For LiCu2Si (Heusler), I searched for the pressure that gives a minimum optical phonon frequency of 169.68 cm⁻¹ within 2.00 cm⁻¹, using calculations with PBEsol in Quantum ESPRESSO 7.5. Runs were possible only at 0, 5, 10, 15 and 20 GPa, so I had to choose from these values.

My first run, at 15 GPa, gave 181.05 cm⁻¹. The first result was too high. To see which direction would bring it down, I also calculated at 10 GPa and got 170.22 cm⁻¹. The result is within the tolerance, which ended the search after two runs.